Which of 16 films with (100) faces has a surface energy of 2.47 J/m², to within 0.08 J/m²? Candidates are calculated one after another with r2SCAN+D4 in the unnamed plane-wave code.

Previous calculations give the following values of the mean nearest-neighbour distance for the candidates.

\begin{tabular}{lrrr}
\hline
candidate & crystal structure & film & mean nearest-neighbour distance (Å) \\
\hline
Ag2S3(100) & Fdd2 & 12.0 Å & 2.225 \\
LaInO(100) & P4/nmm & 10.1 Å & 2.514 \\
LaBiTeO2(100) & I4mm & 8.1 Å & 2.382 \\
MgZn4O5(100) & C2/m & 13.0 Å & 2.000 \\
ThSiO4(100) & I4\_1/amd & 10.7 Å & 1.744 \\
Ba2Sr2P2O(100) & I4/mmm & 12.1 Å & 2.760 \\
KAg2AsO4(100) & I-42m & 11.8 Å & 1.964 \\
Ba2Cu2O3(100) & C2/m & 6.5 Å & 1.970 \\
ZnHgSe2(100) & Pna2\_1 & 14.3 Å & 2.465 \\
Sr2As(100) & I4/mmm & 9.5 Å & 3.160 \\
InAg2BS4(100) & I-4 & 8.3 Å & 2.117 \\
Ga2AgAsSe2(100) & I-4m2 & 10.0 Å & 2.440 \\
Al2BN3(100) & Cmc2\_1 & 4.5 Å & 1.679 \\
MgCdHg3S5(100) & Imm2 & 8.3 Å & 2.462 \\
SrCu2O3(100) & Pmmn & 8.0 Å & 1.977 \\
Ga5AsP3N(100) & Imm2 & 5.6 Å & 2.224 \\
\hline
\end{tabular}

For films with (100) faces, previous results show a tendency for the surface energy to be lower where the mean nearest-neighbour distance is larger. This is used to guide the search.

1. The first candidate is Al2BN3(100), whose surface energy comes out as 3.18 J/m².
2. That is too high, so the next candidate has a larger mean nearest-neighbour distance: MgZn4O5(100), at 2.000 Å. It gives 2.46 J/m².

The deviation from the target is within the tolerance, which identifies this crystal as the one sought.